The task is to find the strain along [100] under uniaxial stress that gives AlGa6As5P2 (Cm) a minimum direct gap of 1.250 eV within 0.002 eV. Each run is an MS2 calculation in GPAW 26.7.0. All geometries come from an earlier relaxation with PBE. Runs are restricted to the following settings: -1, -0.5, 0, +0.5 and +1 %.

At 0 %, the first calculation gives 1.218 eV. The value is below the target. With a single point the direction is unknown, so I tried +0.5 % next, which gives 1.189 eV. The straight line through the two most recent points crosses the target at about -0.55 %. Running at -0.5 %, the nearest option, gives 1.246 eV. That moved toward the target without reaching it, so the next run is at -1 %. It gives 1.250 eV. That is within the tolerance, so the search stops here.

All runs mentioned so far are collected below in the order they were run.

\begin{tabular}{lr}
\hline
strain (\%) & minimum direct gap (eV) \\
\hline
0 & 1.218 \\
0.5 & 1.189 \\
-0.5 & 1.246 \\
-1 & 1.250 \\
\hline
\end{tabular}